# Finding a crystal with a chosen density of states near the Fermi level among crystals that contain tellurium

In this exercise we search among 12 crystals that contain tellurium for one whose density of states near the Fermi level is 0.322 states/eV per atom within 0.030 states/eV per atom. Each candidate is calculated in turn with LDA in Quantum ESPRESSO 7.5. We start from structures that had already been relaxed with PBEsol.

Before any calculation, the mean atomic mass of all candidates is known. It is listed below.

```
candidate,structure,mean atomic mass (u)
Ga2In2GeTe5,R3m,108.0
ZnPbTeSe,R3m,119.8
Cu2SnPbTe4,I-4,120.4
CdPbTe2,R-3m,143.7
InAuTe2,P3m1,141.7
ZnSnTeSe,R3m,97.7
Nb2Te3,C2/m,113.7
HfTeO,P3m1,107.4
Cd3Te2Se,P-3m1,111.9
PtTeSe,P3m1,133.9
Ni3Te2,P2_1/m,86.3
V2SbTe,P-6m2,87.8
```

Earlier results for crystals that contain tellurium show that mean atomic mass and density of states near the Fermi level mostly move in opposite directions, so that a higher mean atomic mass tends to go with a smaller value of density of states near the Fermi level. We use this to guide the choice among the candidates. The search opens with Nb2Te3, whose density of states near the Fermi level is 0.638 states/eV per atom. We are above the target and therefore move to a higher mean atomic mass. For PtTeSe, at 133.9 u, we find 0.333 states/eV per atom. The result meets the condition, so this is the crystal sought, found after two runs.